Using LDA in Quantum ESPRESSO, we compute the maximum gap near the Fermi level of 9 point defects in crystals that contain magnesium one by one until a candidate reaches 0.905 eV within 0.090 eV.

Earlier calculations give the following values of change in volume per atom for the candidates.

```json
[
  {"candidate": "MgBi2O6", "crystal structure": "P4_2/mnm", "defect": "25% As", "change in volume (%)": -6.77},
  {"candidate": "MgZnO2", "crystal structure": "R3m", "defect": "Ag-doped, cell of 32 atoms", "change in volume (%)": 1.79},
  {"candidate": "Mg2TiO4", "crystal structure": "P4_122", "defect": "Cl-doped, cell of 28 atoms", "change in volume (%)": 3.65},
  {"candidate": "MgS", "crystal structure": "P6_3mc", "defect": "Hg-doped, cell of 32 atoms", "change in volume (%)": 0.73},
  {"candidate": "MgZn4S5", "crystal structure": "R3m", "defect": "20% I", "change in volume (%)": 11.10},
  {"candidate": "MgGa2O4", "crystal structure": "spinel", "defect": "In-doped, cell of 28 atoms", "change in volume (%)": 3.76},
  {"candidate": "Mg3Zn5O8", "crystal structure": "Pm", "defect": "10% Ga", "change in volume (%)": 0.92},
  {"candidate": "Mg2ZnO3", "crystal structure": "P-3m1", "defect": "12.5% Al", "change in volume (%)": 0.64},
  {"candidate": "MgO", "crystal structure": "rock salt", "defect": "25% F", "change in volume (%)": 12.53}
]
```

Among point defects in crystals that contain magnesium, earlier results indicate that the change in volume per atom and the maximum gap near the Fermi level mostly rise together, with a larger change in volume per atom pointing to a larger maximum gap near the Fermi level. This guides the search. The first candidate is Mg2ZnO3 with 12.5% Al, whose maximum gap near the Fermi level comes out at 2.646 eV. The value exceeds the target. We therefore choose MgBi2O6 with 25% As, whose change in volume per atom is smaller at -6.77 %, and obtain 0.942 eV. With this result inside the tolerance, the search identifies this crystal and concludes after two runs.